### Which share of Se replaced by Te gives PbSe (rock salt) the mean nearest-neighbour distance we want?

Using MACE-MPA-0 in MACE, we search for the share of Se replaced by Te at which the mean nearest-neighbour distance of PbSe (rock salt) equals 3.2787 Å within 0.0080 Å. In this exercise, calculations are limited to 0, 25, 75 and 100 %.

Starting at 75 %, we obtain 3.2480 Å. We are below the target. To find out which direction helps, we run at 25 % as well, which gives 3.1633 Å. Fitting a straight line through the last two runs gives about 93 % for the target. The next run is therefore at 100 %, the nearest available setting, and gives 3.2826 Å. This lies within the tolerance of the target, so no further runs are needed.